**Selecting among nitrogen-doped crystals a crystal with a prescribed substitution energy**

Using PBE in VASP, the substitution energy is calculated for one candidate after another, in order to find which of 14 nitrogen-doped crystals reaches 5.634 eV within 0.300 eV. Earlier calculations give the following values of change in volume per atom for the candidates.

| candidate | crystal structure | defect | change in volume (%) |
|---|---|---|---|
| YScTa2O8 | P2 | N-doped, cell of 24 atoms | 1.05 |
| Ti2CS | P6_3/mmc | N-doped, cell of 32 atoms | -0.30 |
| MoSiC2 | P6_3mc | N-doped, cell of 32 atoms | -0.55 |
| MgZnO2 | P-6m2 | N-doped, cell of 32 atoms | 0.20 |
| SrNb2PbO6 | P4/mmm | N-doped, cell of 30 atoms | 0.00 |
| Mg2Zn3O5 | R3m | N-doped, cell of 30 atoms | 0.13 |
| Si3SnC4 | P-43m | N-doped, cell of 32 atoms | -0.45 |
| Y2O3 | P-3m1 | N-doped, +1% biaxial strain in the (0001) plane, cell of 30 atoms | 0.25 |
| LiB2C4 | Cmmm | N-doped, cell of 28 atoms | 0.10 |
| Ta4C3 | R3m | N-doped, cell of 28 atoms | -0.32 |
| CeO2 | fluorite | N-doped, cell of 24 atoms | 0.50 |
| SiO2 | P3_121 | N-doped, cell of 27 atoms | 1.05 |
| ZrHf2C3 | Immm | N-doped, cell of 30 atoms | -0.43 |
| HfNbAlC | P-3m1 | N-doped, cell of 32 atoms | -0.31 |

Among nitrogen-doped crystals, a larger change in volume per atom has in earlier results mostly gone with a higher substitution energy, and the search is guided accordingly.

The first candidate is N-doped Ta4C3, whose substitution energy comes out as -0.621 eV.

The value is too low. Taking N-doped CeO2 next, whose change in volume per atom is 0.50 % and thus larger, gives 5.428 eV.

This lies within the tolerance, and the crystal is accordingly the one sought.